Which of 10 films that contain gallium has a band gap of 1.049 eV, within 0.070 eV? The band gap is computed one candidate at a time with PBE in VASP 6.6.1. Earlier calculations give the mean nearest-neighbour distance of each candidate:

| candidate | crystal structure | film | mean nearest-neighbour distance (Å) |
|---|---|---|---|
| Al2GaP3(010) | Imm2 | 11.7 Å | 2.3600 |
| ScGaO3(100) | Pnma | 10.8 Å | 1.9615 |
| ScGaAu(11-20) | P6_3mc | 4.4 Å | 2.7891 |
| AlGaAsN(11-20) | P3m1 | 7.1 Å | 2.0289 |
| ScGa(110) | CsCl type | 14.2 Å | 2.9062 |
| Al2Ga3Sb2As3(100) | I-4m2 | 6.3 Å | 2.5299 |
| AlGaIn2Sb4(11-20) | R3m | 11.4 Å | 2.7459 |
| Al2GaAs3(010) | Imm2 | 12.2 Å | 2.4682 |
| GaInP2(11-20) | P3m1 | 8.1 Å | 2.4052 |
| Al2Ga3P5(11-20) | R3m | 7.8 Å | 2.3532 |

The choice uses a trend from earlier results for films that contain gallium: where the mean nearest-neighbour distance is larger, the band gap is mostly smaller.

First up: GaInP2(11-20), giving 1.661 eV. Too high. A larger mean nearest-neighbour distance should help, so Al2Ga3Sb2As3(100) (2.5299 Å) comes next and yields 0.000 eV. Joining the last two results by a straight line, the target falls at a mean nearest-neighbour distance of about 2.4511 Å. Next is Al2GaAs3(010), at 2.4682 Å: 1.069 eV. That is the one, so no further candidates need to be checked.